For AlGaPN (P3m1), which pressure gives a maximum zone-centre phonon frequency without LO shift of 700.4 cm⁻¹ within 2.0 cm⁻¹? Calculations with PBEsol in VASP 6.6.1 decide. The admissible settings are 0, 1.5, 3 and 6 GPa, and no others.

Starting at 1.5 GPa: 692.1 cm⁻¹. The value is too low. One run does not give the direction, so a second run follows at 6 GPa: 715.6 cm⁻¹. By a straight line through the last two points, the target lies at about 3.1 GPa. Next run at 3 GPa, the nearest possible setting, gives 699.2 cm⁻¹. This is close enough to the target, and the search ends here after three runs.

The runs, in order of execution:

```
pressure (GPa),"max. phonon at Γ, no LO shift (cm⁻¹)"
1.5,692.1
6,715.6
3,699.2
```